The transverse strain of GaSb (zinc blende) is to be brought to 0.3 %, within 0.1 %, by adjusting the strain along [111] under uniaxial stress. All runs use LDA in VASP. Calculations are available only at the following settings: -3, -1.5, +1.5 and +3 %.

The first run, at -3 %, gives 0.7 %. At this stage the result is too high. It is known that a crystal that is stretched in one direction usually shrinks across it. The search therefore moves to -1.5 %, where the value is 0.3 %. The value is sufficiently close to the target of 0.3 %, and the search is complete after two runs.